# Tuning the density of Ni3PtSi2Ge2 (Pm) by biaxial strain in the (001) plane

I now ask what biaxial strain in the (001) plane brings the density of Ni3PtSi2Ge2 (Pm) to 8.51 g/cm³, allowing a tolerance of 0.01 g/cm³. To find out, I carried out a series of PBE calculations in the unnamed plane-wave code. Calculations are available only at the following settings: -0.75, 0, +0.75 and +1.5 %.

A first calculation at +1.5 % yields 8.49 g/cm³.
The search has so far produced a value that is too low. As stretching a crystal usually lowers its density, the setting to try next is +0.75 %. Its result is 8.55 g/cm³.
Between +0.75 % and +1.5 %, which are adjacent among the available settings, the result passes through 8.51 g/cm³, but neither setting gives a value within the tolerance. I therefore report +1.5 % as the closest, with 8.49 g/cm³. Linear interpolation places the target at about +1.25 %.